The aim here is to find the share of Te replaced by Se at which BeCu2GeTe4 (I-4) has a bulk modulus of 55.8 GPa, within 0.4 GPa, using PET-OMat-S calculations in UPET 0.3.1. The workflow supports runs at the following settings only: 0, 25, 50 and 75 %.

We start at 0 %, which gives 51.2 GPa. With the first run at the limit of the range giving too low a value, the remaining settings all lie on one side of it. Of these, 50 % is taken next. The result is 55.9 GPa. That is within the tolerance of the target value, and no further runs are needed.